**Notes on pressure and the target lattice parameter a of Ta3VO10 (Pm)**

Question: at which pressure does the lattice parameter a of Ta3VO10 (Pm) reach 3.8539 Å, within 0.0050 Å? Calculations with r2SCAN in VASP 6.6.1 are used to find out. Calculations are limited to 0, 5, 10, 15 and 20 GPa.

Starting at 0 GPa, the calculation gives 3.8928 Å.

Current value too high. As pressure usually shortens the lattice parameters, 5 GPa is the setting to try now. It gives 3.8541 Å. Close enough to 3.8539 Å. Stopped after two runs.